The task was to determine at which biaxial strain in the (001) plane Mg2SiH2O5 (Imm2) has a mean nearest-neighbour distance of 1.466 Å to within 0.001 Å. I answered it with r2SCAN runs in VASP 6.6.1. Only the settings -1, 0, +1 and +2 % are open to me for calculations.

Starting point: 0 %, result 1.460 Å. At this point the result is too low. I know that stretching a crystal usually moves its atoms apart, so the next setting to try is +2 %. It gave 1.467 Å.

The result lies within the tolerance of the target, so no further runs are needed. By interpolation between the runs, the value would equal 1.466 Å at about +1.71 %.